## Adjustment of biaxial strain in the (100) plane to reach a target maximum atomic spin moment in Co5Ru (Amm2)

Calculations with PBEsol in VASP are used to find the biaxial strain in the (100) plane at which the maximum atomic spin moment of Co5Ru (Amm2) comes to 1.676 μB, to within 0.005 μB. Calculations are available only at -3, -1.5, 0, +1.5 and +3 %.

The first run, at +3 %, gives 1.694 μB.
A value that is too high at the very edge of the range leaves only one direction open. Accordingly, +1.5 % is tried next, with a result of 1.679 μB.
With this result inside the tolerance, the search is complete after two runs.